### Finding the biaxial strain in the (001) plane that gives W3MoTe2Se6 (Pm) a chosen minimum direct gap

The minimum direct gap of W3MoTe2Se6 (Pm) is to be brought to 0.82 eV, within 0.01 eV, by choosing the biaxial strain in the (001) plane. PBE+D3(BJ) calculations in VASP 6.6.1 are used. The possible settings are -2.4, -1.6, -0.8 and 0 %. Values between them were not calculated.

The search starts at 0 %. This gives 0.94 eV. A result that is too high at an extreme setting leaves settings on one side only. The search therefore continued with -0.8 %. This run gave 0.90 eV. By a linear estimate, the target lies at about -2.40 %. The run is made at -2.4 %, the nearest possible setting. It yields 0.81 eV. This is close enough to the target. The search took three runs in all.